**Which strain along [001] under uniaxial stress gives Zr2HfN3 (C2/m) the density we want?**

At which strain along [001] under uniaxial stress does the density of Zr2HfN3 (C2/m) reach 9.43 g/cm³, within 0.01 g/cm³? I answer this with r2SCAN calculations in VASP. You can choose among -3, -2, -1 and 0 %, since these are the settings at which runs can be done.

I begin with 0 %, which yields 9.38 g/cm³.

With the value too low, I look at what we know: stretching a crystal usually lowers its density. This points me to -1 %, and that run gives 9.43 g/cm³.

That is within the tolerance, which ends the search.